# Screening crystals that contain antimony for a chosen maximum atomic spin moment

The aim is to find, among 11 crystals that contain antimony, a crystal whose maximum atomic spin moment is 0.79 μB to within 0.10 μB. Each candidate is calculated in turn with PBE using SIESTA. The geometries used here come from an earlier relaxation with PBEsol.

The candidates and their densities of states near the Fermi level, as obtained in earlier calculations, are as follows:

```
candidate              DOS within 0.2 eV of the Fermi level (states/eV per atom)
MnPtSb (half-Heusler)                                                      0.271
Mn2CuAgSb2 (P-4m2)                                                         0.477
Fe3Ag3Sb2 (P4mm)                                                           0.486
Mn2NiAuSb2 (R3m)                                                           0.235
FeNiSbI (P3m1)                                                             1.051
MnNiSb (half-Heusler)                                                      0.236
FeSb2 (I4/mcm)                                                             0.814
Mn2NiCuSb2 (R3m)                                                           0.344
SrVSb2 (I4/mmm)                                                            0.575
BaRu2Sb2S (P4/mmm)                                                         0.821
MnFeSb2O6 (R3)                                                             0.465
```

In earlier results for crystals that contain antimony, those with a higher density of states near the Fermi level have mostly had a smaller maximum atomic spin moment, and this guides the choice here.

The first candidate is SrVSb2, and its maximum atomic spin moment comes out at 0.67 μB. The value falls short, so the next choice is Mn2CuAgSb2, whose density of states near the Fermi level of 0.477 states/eV per atom is lower. Its result is 3.84 μB. The last two results, joined by a straight line, suggest a density of states near the Fermi level of about 0.571 states/eV per atom. That makes Fe3Ag3Sb2 the next choice, with 0.486 states/eV per atom, and it returns 2.66 μB. Going by the results so far and the rule that guided the search, the crystal we want should have a density of states near the Fermi level somewhere between 0.486 states/eV per atom and 0.575 states/eV per atom, but none of the candidates still untried falls in that range. The closest result came from SrVSb2, at 0.67 μB, so this is where the search ends after three runs.